Finding the pressure that gives W2MoSi6 (C222) a chosen volume per atom

At which pressure does the volume per atom of W2MoSi6 (C222) reach 13.00 Å³, within 0.03 Å³? PET-OMat-S+D3(BJ) calculations in UPET answer this. The set of possible settings consists of 0, 2.5, 5 and 10 GPa and nothing in between.

We begin with 0 GPa. The result is 13.14 Å³. We know that pressure lowers the volume per atom. With the current value too high, this points to 5 GPa, which yields 12.87 Å³.

Through the last two results, a straight line hits the target near 2.6 GPa. At 2.5 GPa, the nearest setting we can use, we get 13.00 Å³. With this run the target 13.00 Å³ is met within the tolerance. The search is complete after three runs.